The question was at which biaxial strain in the (001) plane the density of ZrNbCrN3 (Imm2) reaches 7.196 g/cm³, within 0.009 g/cm³. I answered it with PET-OMat-S calculations in UPET 0.3.1. Only -2.25, -1.5, -0.75 and 0 % are available as settings for these runs.

The run at 0 % came first, with 7.137 g/cm³. With the current value too low, and given that stretching a crystal usually lowers its density, the sensible next step was −0.75 %. It produced 7.198 g/cm³. Since that falls inside the tolerance, no further runs were needed. In total it took two runs. For exactly 7.196 g/cm³, interpolating between the runs suggests roughly −0.725 %.